# A search for a wanted effective hole mass among crystals of space group P4/nmm

This search covers 9 crystals of space group P4/nmm. The target effective hole mass is 0.26 mₑ, with a tolerance of 0.03 mₑ. One candidate at a time is calculated with PBE, using FLEUR MaX-R8.1. The crystal structures had been relaxed beforehand with a different method, PBEsol. The band gap of every candidate is known from earlier calculations. It is shown below.

```
candidate	band gap (eV)
KAgTe	0.831
CaLiSb	0.756
YClO	4.985
CaIF	4.124
RbTlO	0.759
ScInN2	0.492
BaAuTeF	0.681
BaLiTeF	2.655
SrCaH4	0.447
```

Within crystals of space group P4/nmm, crystals with a larger band gap mostly show a larger effective hole mass. This comes from earlier results. It guides which candidate we try.

The first crystal tried is CaIF. The result is 0.83 mₑ.

The result is too high. The search moves to a smaller band gap. The next candidate is CaLiSb, at 0.756 eV. It yields 0.27 mₑ.

This value is close enough to 0.26 mₑ. The search is complete after two runs.